## Selecting one of the films that contain arsenic by its electron affinity

The search looks among 14 films that contain arsenic for one with an electron affinity of 3.97 eV, to within 0.04 eV. Candidates are calculated one after the other with r2SCAN in the unnamed code. Structural relaxation was done beforehand with PBEsol, a different method from that of the calculations themselves.

Earlier calculations provide the band gap for all candidates, shown in the table.

```json
[
  {"candidate": "AlGaInAs3(110)", "crystal structure": "C222_1", "film": "16.5 Å", "band gap (eV)": 0.530},
  {"candidate": "AlGa4As4P(010)", "crystal structure": "Cm", "film": "7.9 Å", "band gap (eV)": 1.321},
  {"candidate": "AlGa4InAs2P4(010)", "crystal structure": "Cm", "film": "11.9 Å", "band gap (eV)": 1.088},
  {"candidate": "Al3InAs4(010)", "crystal structure": "Cm", "film": "4.1 Å", "band gap (eV)": 2.277},
  {"candidate": "Al5As2P3(100)", "crystal structure": "Imm2", "film": "3.9 Å", "band gap (eV)": 2.478},
  {"candidate": "GaInAsP(010)", "crystal structure": "Cm", "film": "10.2 Å", "band gap (eV)": 1.169},
  {"candidate": "Ga4InAs5(11-20)", "crystal structure": "R3m", "film": "6.1 Å", "band gap (eV)": 0.488},
  {"candidate": "Ga3AlAs4(11-20)", "crystal structure": "R3m", "film": "6.0 Å", "band gap (eV)": 0.440},
  {"candidate": "Ga3Sb2As(110)", "crystal structure": "Cmc2_1", "film": "8.3 Å", "band gap (eV)": 1.329},
  {"candidate": "Ga3In2As5(100)", "crystal structure": "I-4m2", "film": "8.2 Å", "band gap (eV)": 1.173},
  {"candidate": "In4As2PN(11-20)", "crystal structure": "R3m", "film": "10.2 Å", "band gap (eV)": 0.595},
  {"candidate": "AlInAs2(11-20)", "crystal structure": "R3m", "film": "8.3 Å", "band gap (eV)": 1.484},
  {"candidate": "Ga2SbAs(11-20)", "crystal structure": "R3m", "film": "6.3 Å", "band gap (eV)": 0.267},
  {"candidate": "AlB2AsP2(11-20)", "crystal structure": "P3m1", "film": "8.3 Å", "band gap (eV)": 0.203}
]
```

In earlier results for films that contain arsenic, band gap and electron affinity have mostly moved in opposite directions, a larger band gap going with a smaller electron affinity. This helps decide which candidate to try.

For the first candidate, Ga4InAs5(11-20), the result is 4.71 eV. Since the value is too high, the search turns to a larger band gap, choosing AlInAs2(11-20) (1.484 eV). It gives 3.95 eV. This is the crystal the search was looking for, found after two runs.